## Finding the biaxial strain in the (11-20) plane that gives SiC (wurtzite) a wanted band gap

The task: find the biaxial strain in the (11-20) plane at which SiC (wurtzite) has a band gap of 1.997 eV, to within 0.007 eV. Each run is an LDA calculation in VASP. The structures used here come from an earlier relaxation with r2SCAN, a different method. The choice is limited to 0, +0.8, +1.6 and +2.4 %, the only settings at which runs can be made.

We start at 0 % and get 2.145 eV. The first result, taken at an end of the range, was too high. That leaves settings on one side only, so we go on with +0.8 %, which yields 2.092 eV.

A linear estimate from the last two runs points to about +2.23 %, so we run at +2.4 %, the closest setting, and get 2.001 eV. The result is within the tolerance, so no more runs are needed. The search took three runs.

Here are all the runs from this text, in the order they were carried out.

| strain (%) | band gap (eV) |
|---|---|
| 0 | 2.145 |
| 0.8 | 2.092 |
| 2.4 | 2.001 |